# Share of Al replaced by B needed for InAlN2 (P3m1) to reach a target lattice parameter a

The objective was a lattice parameter a of 3.3406 Å (tolerance 0.0100 Å) for InAlN2 (P3m1), adjusted through the share of Al replaced by B. Runs were done in VASP 6.6.1 with PBE. The available runs covered 0, 33.3, 66.7 and 100 %, and nothing in between or beyond.

A first calculation at 33.3 % returned 3.2473 Å.

The result fell short of the target, and a single run did not show which way to go. A second run at 66.7 % gave 3.1584 Å.

Reversing direction after the wrong step, a run at 0 % yielded 3.3365 Å.

That value lay within the tolerance, and the search was closed.

The runs described above are listed below in the order in which they were carried out.

| share replaced (%) | a (Å) |
|---|---|
| 33.3 | 3.2473 |
| 66.7 | 3.1584 |
| 0 | 3.3365 |